**Screening crystals that contain fluorine for a chosen value of band gap**

Which of these 16 crystals that contain fluorine has a band gap of 2.2 eV, within 0.3 eV? I answered this with PBEsol calculations in VASP 6.6.1, one candidate after another.

I list the formation energy of each candidate here, as known from earlier calculations.

```
candidate      structure  formation energy (eV/atom)
SrCdI2F2            R-3m                       -2.24
Sn3PbF8            Pm-3m                       -2.24
Cd2HgF6             Immm                       -1.92
BaSrF4            P4/mmm                       -3.90
InF3                P321                       -2.49
SrIF            P6_3/mmc                       -2.91
Ca3ZnF8             Cmmm                       -3.49
Li2SiF6             P321                       -3.17
Mg3CdF8             Amm2                       -3.18
Rb4SrMgZn2F12     I4/mmm                       -2.94
SrBrF           P6_3/mmc                       -3.12
LiAlF4              Cmmm                       -3.37
K2TlWF6            Fm-3m                       -2.05
Rb2NaScF6          Fm-3m                       -3.33
KNaF2               R-3m                       -2.69
Sb4N3F3             C2/m                       -0.62
```

I rely on a trend seen in earlier results for crystals that contain fluorine: those with a higher formation energy mostly have a smaller band gap.

For Cd2HgF6, the first candidate, I get 1.8 eV.

To bring the value up I go to a lower formation energy: K2TlWF6 at -2.05 eV/atom gives 0.0 eV.

With K2TlWF6 the value went the wrong way, contrary to the rule of thumb. The formation energy alone does not decide it, and I go on. To bring the value up I go to a lower formation energy: KNaF2 at -2.69 eV/atom gives 6.1 eV.

That is too high, so I take a crystal with a higher formation energy: SrCdI2F2, with -2.24 eV/atom. It gives 2.1 eV.

That matches the target of 2.2 eV, so the search ends here after four runs.